WP2 (Cmc2_1): finding the thickness of a film with (010) faces that gives the wanted density of states near the Fermi level

For WP2 (Cmc2_1), at which thickness of a film with (010) faces does the density of states near the Fermi level come to 0.32 states/eV per atom within 0.01 states/eV per atom? This is settled by PBEsol calculations in GPAW. We can run at 5.6, 11.1, 16.7 and 22.3 Å and at no other settings.

We begin at 5.6 Å, which gives 0.81 states/eV per atom. As the opening run used the end-most setting and the result was too high, the search can only go one way from here. 16.7 Å gave 0.32 states/eV per atom. Inside the tolerance, so no further runs are needed. Two runs in all.